### Finding the pressure at which CaSnB2O6 (R-3) reaches a given mean nearest-neighbour distance

The target is a mean nearest-neighbour distance of 1.5394 Å for CaSnB2O6 (R-3), with a tolerance of 0.0010 Å. The setting to be varied is the pressure. All runs use PBEsol in ABINIT. The choice of setting is limited. A run can be made at 0, 3, 6 and 12 GPa only.

A first calculation at 0 GPa yields 1.5467 Å.

So far the result is too high. It is known that pressure usually brings the atoms closer together. The search therefore moves to 6 GPa. The value there is 1.5338 Å.

On a linear estimate, the target lies at about 3.4 GPa. The nearest setting we can use is 3 GPa. There the value is 1.5399 Å.

The target of 1.5394 Å is thus met. The search required three runs.